Using vdW-DF-cx in SIESTA 5.4.2, we calculate the band gap of 15 crystals that contain boron one after the other until one reaches 2.89 eV within 0.20 eV.

Earlier calculations give the formation energy of each candidate, as the following table lists.

```
candidate,formation energy (eV/atom)
BN (P6_3/mmc),-1.5052
BN (wurtzite),-1.6046
BSbN2 (P-6m2),1.2702
SnB4C2 (R3m),0.7442
BN (zinc blende),-1.6268
B4SbAs2P (R3m),0.0449
HfBN2Cl (I-4m2),-1.4573
InB2N3 (Cm),-0.6004
Hf3BN2 (Immm),-1.7302
TiBN2Cl (I-4m2),-1.1662
SnBN2Cl (I-4m2),-0.4197
InB3N4 (P-43m),-0.5602
ZrBN2Cl (I-4m2),-1.4458
Cu4BN2Cl (P4/mmm),0.0533
ScB2N3 (Cm),-1.3616
```

The choice of the next candidate follows a trend seen in earlier results for crystals that contain boron: a higher formation energy mostly comes with a smaller band gap.

The search starts with ZrBN2Cl. Its band gap is 2.49 eV. Since the result falls short of the target, the next candidate has a lower formation energy. We take BN (zinc blende) (-1.6268 eV/atom) and find 4.51 eV. The last two results, joined by a straight line, point to a formation energy of about -1.4816 eV/atom. Of the candidates left, BN (P6_3/mmc) (-1.5052 eV/atom) comes closest, and its calculation returns 3.12 eV. We are above the target and move to HfBN2Cl, whose formation energy of -1.4573 eV/atom is higher. This gives 2.82 eV. This is the crystal the search looks for, and the search ends after four runs.